For NbCu6Mo (P-6m2), the pressure is sought at which the volume per atom comes to 12.80 Å³, with a tolerance of 0.03 Å³. The runs are PET-MAD-S 1.6 calculations performed in UPET. The available runs are restricted to 0, 2, 4 and 8 GPa, and no intermediate settings can be computed.

The search begins at 0 GPa, where the value is 12.94 Å³. The current value is too high. It is known that pressure lowers the volume per atom. The search therefore moves to 2 GPa, which yields 12.80 Å³. The target, 12.80 Å³, is thus reached within the tolerance after two runs.